# The pressure that gives Sr2ZrHfO6 (P4/mmm) a chosen band gap

For Sr2ZrHfO6 (P4/mmm), the band gap depends on pressure. The aim is a value of 3.461 eV, within 0.009 eV. The calculations are done with WC in SIESTA 5.4.2. The structures came from an earlier relaxation. That relaxation used PBEsol. The settings at which a calculation may be performed are restricted to 0, 5, 10 and 20 GPa.

A first calculation at 0 GPa gives 3.401 eV.
The first value was too low. It came from a setting at the end of the range. Every other setting lies on the same side. We try 10 GPa and get 3.503 eV.
A linear estimate from the last two runs points to about 5.9 GPa. The run at 5 GPa is the nearest possible. Its value is 3.456 eV.
This is within the tolerance. The search ends here.